Which of 10 crystals of three elements has a minimum direct gap of 2.72 eV, within 0.08 eV? We calculate the minimum direct gap with PBEsol in GPAW, one candidate at a time.

Earlier calculations give the formation energy of each candidate, as the following table lists.

```
candidate,formation energy (eV/atom)
HfZnP2 (R3m),-0.35
BaSrO2 (P4/mmm),-2.62
Zn2CdS3 (Imm2),-0.76
AlGa4As5 (Cm),-0.33
HfTiO4 (P4/mmm),-3.15
Zn3TeSe2 (P3m1),-0.55
Sn2SeS3 (R-3m),-0.42
YAlSe3 (R32),-1.25
NaIF2 (R-3m),-1.71
TiSi3O8 (Fmm2),-2.81
```

The choice of the next candidate follows a trend seen in earlier results for crystals of three elements: a higher formation energy mostly comes with a smaller minimum direct gap.

For TiSi3O8, our first candidate, the calculation yields 4.35 eV. This result is too high, so we turn to a crystal with a higher formation energy: YAlSe3, whose formation energy is −1.25 eV/atom. It gives 1.17 eV. From a linear estimate through the last two points, the target requires a formation energy near −2.01 eV/atom. The nearest remaining candidate is NaIF2, at −1.71 eV/atom, which gives 2.69 eV. This is the crystal the search looks for, and the search ends after three runs.